Which share of P replaced by Si gives AlGaIn2P4 (Pm) a lattice parameter a of 6.595 Å, within 0.004 Å? We find out by calculation with MACE-MPA-0+D3(BJ) in MACE. Only the settings 0, 6.25, 12.5 and 25 % are open to us.

The first run, at 6.25 %, gives 6.583 Å. This value is too low. One run does not show which way to go. So a second run is made at 25 %, and it gives 6.645 Å.

Fitting a straight line to the last two runs gives about 9.9 %. So the next run is at 12.5 %. It gives 6.597 Å. The target was 6.595 Å. This result lies within the tolerance, so we stop after three runs.

The runs above are summarized in the table below. They appear in the order in which they were made.

| share replaced (%) | a (Å) |
|---|---|
| 6.25 | 6.583 |
| 25 | 6.645 |
| 12.5 | 6.597 |